Crystals with the rutile structure that contain oxygen: picking a crystal by its formation energy

The task is to find, among 10 crystals with the rutile structure that contain oxygen, one with a formation energy of -0.885 eV/atom, to within 0.090 eV/atom. Each candidate needs its own SevenNet-0 calculation in SevenNet. Here is the known mean atomic mass of each candidate.

```
candidate	mean atomic mass (u)
SnO2	50.24
TiO2	26.62
GeO2	34.88
TeO2	53.20
SiO2	20.03
IrO2	74.74
PbO2	79.73
ZrO2	41.07
SbO2	51.25
RuO2	44.36
```

Earlier results for crystals with the rutile structure that contain oxygen show that a higher mean atomic mass mostly goes with a higher formation energy. We use this to choose the next candidate.

You start with SbO2, which gives -1.266 eV/atom.

To raise the value, you take TeO2, with a higher mean atomic mass (53.20 u), and obtain -0.867 eV/atom.

The value is close enough to -0.885 eV/atom, so this crystal is the answer.